Target: a mean nearest-neighbour distance of 2.547 Å, within 0.010 Å, among 8 crystals of space group P4/mmm that contain cobalt. Calculations run one candidate at a time, with MACE-MPA-0 in MACE 0.3.16.

The table gives the mean atomic mass of each candidate, known in advance.

| candidate | mean atomic mass (u) |
|---|---|
| Fe4Co3Pd | 63.3 |
| Fe4CoNi2Pt | 74.3 |
| Fe4Co3Ni | 57.4 |
| YGa5Co | 70.9 |
| Fe4Co3Pt | 74.4 |
| Fe6CoNi | 56.6 |
| CoPtSn4 | 121.5 |
| CoPtW6 | 169.6 |

Guide for the choice: in earlier results for crystals of space group P4/mmm that contain cobalt, mean atomic mass and mean nearest-neighbour distance mostly rise together, a higher mean atomic mass with a larger mean nearest-neighbour distance.

Starting with Fe4Co3Ni: 2.467 Å.

To raise the result, the next crystal has a higher mean atomic mass: Fe4Co3Pt, at 74.4 u. Its calculation gives 2.497 Å.

Since the value is too low, CoPtSn4 is tried next for its higher mean atomic mass of 121.5 u. It gives 2.729 Å.

Target 2.547 Å not reached. The rule behind the search and the results to date point to a mean atomic mass between 74.4 u and 121.5 u. No untried candidate lies there. The closest result came from Fe4Co3Pt, with 2.497 Å.